Finding the biaxial strain in the (11-20) plane that gives AlInO3 (R3m) a chosen mean nearest-neighbour distance

I want to find the biaxial strain in the (11-20) plane at which AlInO3 (R3m) has a mean nearest-neighbour distance of 1.9180 Å, within 0.0020 Å. For this I use PBEsol in GPAW 26.7.0. I can only run the calculation at -3, -2, -1 and 0 %, so I will restrict the search to these settings.

My first calculation is at 0 %. It gives 1.9422 Å. The current result is too high. I use the fact that stretching a crystal usually moves its atoms apart, so -1 % is the natural next step. It gives 1.9301 Å. A straight line through the last two runs reaches the target at about -2.0 %. The nearest setting available is -2 %, which gives 1.9185 Å. The result lies within the tolerance of the target, so I am done after three runs.